In this part I wanted to find out at which strain along [1-100] under uniaxial stress the transverse strain of Sr3Ta2O8 (R-3m) reaches −0.250 %, within 0.010 %. To answer this I ran calculations with PBEsol in VASP 6.6.1. My calculations are limited to the settings -2, -1, +1 and +2 %.

At −2 %, where I began, the value came out as 0.599 %. The value so far was too high. Since a crystal that is stretched in one direction usually shrinks across it, I moved to +1 %, which gave −0.257 %. That is close enough to the target of −0.250 %, and the search ended after two runs.